We want the pressure at which the lattice parameter a of SrPbAsI (Pmm2) comes to 4.1833 Å, give or take 0.0070 Å, and we are finding it with LDA in GPAW. The available settings are 0, 0.5, 1, 1.5 and 2 GPa, and nothing in between can be run.

First up is the run at 2 GPa, which gives 4.1194 Å.

So far the result is too low. Since pressure usually shortens the lattice parameters, we moved to 1.5 GPa next, and that gave 4.1522 Å.

A straight line through the last two runs reaches the target at about 1.03 GPa. The nearest setting we can use is 1 GPa, which gives 4.1876 Å.

That is within the tolerance, so the search ends here after three runs.